**Picking a candidate from films that contain scandium by band gap**

The question is which of 14 films that contain scandium has a band gap of 1.95 eV, within 0.10 eV. We calculate the band gap one candidate at a time with PBEsol in VASP 6.6.1.

Here is the mean nearest-neighbour distance of each candidate, taken from earlier calculations:

```json
[
  {"candidate": "Mg3Sc3Al2(111)", "crystal structure": "–", "film": "10 Å, Mg at the surface", "mean nearest-neighbour distance (Å)": 3.007},
  {"candidate": "Sc3In2N5(100)", "crystal structure": "C2/m", "film": "18.4 Å", "mean nearest-neighbour distance (Å)": 2.191},
  {"candidate": "ScAlO3(001)", "crystal structure": "Pnma", "film": "7.4 Å", "mean nearest-neighbour distance (Å)": 1.911},
  {"candidate": "ScP(001)", "crystal structure": "rock salt", "film": "15.8 Å", "mean nearest-neighbour distance (Å)": 2.601},
  {"candidate": "Sc2InNi2(100)", "crystal structure": "P4/mbm", "film": "10.6 Å", "mean nearest-neighbour distance (Å)": 2.574},
  {"candidate": "Sc3Al2N5(010)", "crystal structure": "Immm", "film": "6.6 Å", "mean nearest-neighbour distance (Å)": 2.101},
  {"candidate": "Sc4AlN5(010)", "crystal structure": "Immm", "film": "6.7 Å", "mean nearest-neighbour distance (Å)": 2.147},
  {"candidate": "ScCoSi(010)", "crystal structure": "Pnma", "film": "7.9 Å", "mean nearest-neighbour distance (Å)": 2.370},
  {"candidate": "ScInN2(001)", "crystal structure": "I4_1/amd", "film": "6.8 Å", "mean nearest-neighbour distance (Å)": 2.204},
  {"candidate": "Sc2GaInO6(10-10)", "crystal structure": "P-3m1", "film": "11.7 Å", "mean nearest-neighbour distance (Å)": 2.025},
  {"candidate": "ScAl2B3N6(11-20)", "crystal structure": "–", "film": "9 Å, Sc at the surface", "mean nearest-neighbour distance (Å)": 1.614},
  {"candidate": "Sc2Sb2Te5Se(010)", "crystal structure": "Cm", "film": "4.0 Å", "mean nearest-neighbour distance (Å)": 2.713},
  {"candidate": "CaSc2ZrO6(010)", "crystal structure": "P2_1/c", "film": "5.1 Å", "mean nearest-neighbour distance (Å)": 1.982},
  {"candidate": "ScZrGa2(110)", "crystal structure": "Pmmm", "film": "7.2 Å", "mean nearest-neighbour distance (Å)": 2.817}
]
```

The choice is guided by earlier results for films that contain scandium, where a larger mean nearest-neighbour distance usually came with a smaller band gap.

We start with ScAlO3(001). Its band gap is 3.72 eV. Since the value is too high, we try ScCoSi(010), which has a larger mean nearest-neighbour distance of 2.370 Å. Result: 0.00 eV. From the last two runs, a linear estimate suggests a mean nearest-neighbour distance near 2.129 Å. Sc4AlN5(010) is closest among the rest at 2.147 Å, and it comes out at 0.35 eV. We fell short, so the next pick has a smaller mean nearest-neighbour distance. That is CaSc2ZrO6(010), with 1.982 Å, giving 3.43 eV. A linear estimate from the last two points lands at about 2.061 Å for mean nearest-neighbour distance. The closest remaining candidate is Sc2GaInO6(10-10) (2.025 Å), which gives 2.00 eV. This crystal fits the requirement, which wraps up the search after five runs.